Which of 13 crystals that contain cadmium has a band gap of 0.4 eV, within 0.1 eV? To find out, we run HSE06 calculations in PySCF 2.15.1, one candidate per run. One thing to keep in mind is that the structures were relaxed beforehand with a different method, PBE. For every candidate, we already know the mean atomic mass, listed here:

| candidate | structure | mean atomic mass (u) |
|---|---|---|
| RbCdCl3 | cubic perovskite | 61 |
| KCdCl3 | cubic perovskite | 52 |
| Cd2AsCl | P3m1 | 84 |
| Cd4SeS3 | Amm2 | 78 |
| CdHgS2 | P3m1 | 94 |
| HgCdTe2 | Pmn2_1 | 142 |
| CdZnS2 | P-4m2 | 60 |
| Cd4Te2SeS | P3m1 | 102 |
| CsCdCl3 | cubic perovskite | 70 |
| Cd2PCl | P3m1 | 73 |
| Cd3HgS4 | Pm | 83 |
| ZnCdHgS3 | P3m1 | 79 |
| Cd2SeS | P3m1 | 84 |

Going by earlier results for crystals that contain cadmium, those whose mean atomic mass is higher mostly have a band gap that is smaller. That steers the next pick.

Our first calculation is for KCdCl3, which comes to 2.8 eV.

That is too high, so a crystal with a higher mean atomic mass comes next: Cd4Te2SeS, with a mean atomic mass of 102 u. It gives 0.7 eV.

The result exceeds the target, and the search turns to a higher mean atomic mass. The choice is HgCdTe2, at 142 u, which yields 0.4 eV.

That matches 0.4 eV, so the search ends here after three runs.